For Ta (bcc), which biaxial strain in the (001) plane brings the density to 16.878 g/cm³, give or take 0.010 g/cm³? We find out by running PBEsol in the unnamed code. Only the settings -1, -0.5, 0, +0.5 and +1 % can actually be computed here.

The first run, at 0 %, gives 17.008 g/cm³. We are too high at the moment. Recall that stretching a crystal usually lowers its density. Following that, we try +0.5 % next, which gives 16.940 g/cm³. Going by a straight line through the two latest runs, the target sits at about +0.96 %. We run at +1 % and obtain 16.874 g/cm³. That is within the tolerance, so the search ends here after three runs.

Here are all of these runs together, in the order in which we did them.

```
strain (%)  density (g/cm³)
0                    17.008
0.5                  16.940
1                    16.874
```